PBEsol calculations in VASP, one candidate at a time, are used to find which of 13 crystals that contain arsenic reaches a formation energy of -1.3222 eV/atom within 0.0500 eV/atom. Each candidate's mean atomic mass is available beforehand:

```
candidate	structure	mean atomic mass (u)
Ge2SnAs	Pmm2	84.72
Al2InAsN2	I-4m2	45.29
In2CdSnAs4	I-42m	95.06
Sb3As	R-3m	110.05
NaFeAs2O6	R3	32.47
Zn3TlAs2P	P-6m2	83.05
GaIn4As5	Imm2	90.36
Ga3In3As5P	Pmm2	79.93
Ga2In2SbAs3	Pm	89.45
NbAg2AsO6	R32	47.96
In4B4As3PN4	P3m1	50.89
TaCd2SbAs4	Pmm2	103.40
GaAuAsP	Pmm2	93.15
```

Among crystals that contain arsenic, a higher mean atomic mass has mostly gone with a higher formation energy in earlier results, and this guides the search.

1. First, In4B4As3PN4 is calculated: -0.1220 eV/atom.
2. To lower the result, the next candidate has a lower mean atomic mass: NaFeAs2O6 at 32.47 u, yielding -1.3214 eV/atom.

This crystal fulfils the requirement, and the search is complete after two runs.